The task is to find the biaxial strain in the (0001) plane at which ZnCdSeS (P3m1) has a volume per atom of 24.255 Å³, within 0.080 Å³, using PBE in VASP. Calculations are available only at the following settings: -2.4, -1.2, 0, +1.2 and +2.4 %.

The run at 0 % comes first and gives 24.837 Å³. The result is too high, and because stretching a crystal usually gives it more volume, the next setting is -1.2 %. It yields 24.448 Å³. Moving further in the same direction, the run at -2.4 % gives 24.056 Å³. Between the adjacent settings -2.4 % and -1.2 % the result passes through 24.255 Å³, but neither setting gives a value within the tolerance. The best available choice is -1.2 %, at 24.448 Å³. The target would be reached at about -1.8 % on a straight line between the two results.